The question addressed here is at which biaxial strain in the (001) plane the in-plane stress of TaWCN (Pmm2) equals -13.51 GPa to within 1.00 GPa. Calculations with MACE-MPA-0 in MACE are used to answer it. The available runs are restricted to the settings -2, -1, +1 and +2 %.

At -1 %, the first run yields -6.66 GPa. It is known that more stretching needs more tensile stress. With the present value too high, the appropriate next setting is -2 %, and it gives -13.83 GPa. This meets the target within the tolerance, and the search is concluded.